## Screening crystals of four elements for a wanted value of the formation energy

Which of 14 crystals of four elements has a formation energy of −1.555 eV/atom, within 0.080 eV/atom? The formation energy is calculated for one candidate at a time with PBEsol in GPAW 26.7.0. For every candidate, the mean atomic mass is known in advance:

| candidate | mean atomic mass (u) |
|---|---|
| AuBiSeO (R3m) | 125.23 |
| Nb3Ir4WSi4 (Pm) | 111.98 |
| Y2TlCuS4 (Cmcm) | 71.75 |
| Cs2NaLaCl6 (P4/mmm) | 64.04 |
| K4VBiCl12 (R-3m) | 46.76 |
| Ba2CoHgO4 (P4/mmm) | 74.77 |
| GaTlTeSe (Ima2) | 120.17 |
| Zn3CdTe2Se2 (Cmm2) | 90.21 |
| Cs2CdSe2O6 (R-3m) | 57.47 |
| Li4SiSnP4 (Amm2) | 29.85 |
| K2YCuI6 (Fm-3m) | 99.20 |
| La2Al2GaAs (Imm2) | 79.40 |
| GaInBiAs (Pmm2) | 117.11 |
| Sr2LuFeO6 (Fm-3m) | 50.20 |

Earlier results for crystals of four elements show that those with a higher mean atomic mass mostly have a higher formation energy. This guides the choice of the next candidate. Candidate 1 is Zn3CdTe2Se2, giving −0.490 eV/atom. The value is too high. We move to a lower mean atomic mass and take K4VBiCl12 (46.76 u), which gives −1.478 eV/atom. This value satisfies the tolerance, and the search among the crystals stops with this one.